Using PBEsol in the unnamed plane-wave code, the mean nearest-neighbour distance was calculated for one candidate at a time, to find which of 13 crystals of space group I-4m2 reaches 2.627 Å, within 0.030 Å.

The table below gives the mean atomic mass of each candidate, which is known beforehand.

| candidate | mean atomic mass (u) |
|---|---|
| Al5As2P3 | 37.77 |
| NbWO4 | 56.79 |
| Ta2Mo2CN | 96.64 |
| TiSiO4 | 23.32 |
| SnSb | 120.23 |
| NbGaO4 | 37.77 |
| Mg2Zn2HgSe5 | 77.48 |
| Al3Ga2P5 | 37.53 |
| MgZn2O3 | 33.84 |
| AlGa2Bi2N5 | 65.44 |
| TaWO4 | 71.46 |
| Zr2TiMoN4 | 47.79 |
| VWO4 | 49.80 |

Earlier results for crystals of space group I-4m2 show that those with a higher mean atomic mass mostly have a larger mean nearest-neighbour distance. This guides the choice of the next candidate. First in line is SnSb. Its mean nearest-neighbour distance is 3.074 Å. Too high, so we looked for a lower mean atomic mass. The choice is TaWO4, whose mean atomic mass is 71.46 u, and the result is 1.989 Å. The last two results, joined by a straight line, suggest a mean atomic mass of about 100.14 u. The nearest candidate still available is Ta2Mo2CN at 96.64 u. It gives 2.092 Å. The search aimed at 2.627 Å and ends here without a hit. The results so far, together with the rule used to choose candidates, put the mean atomic mass of the wanted crystal between 96.64 u and 120.23 u. No untried candidate lies in that window. Of the crystals computed, SnSb came closest, with 3.074 Å.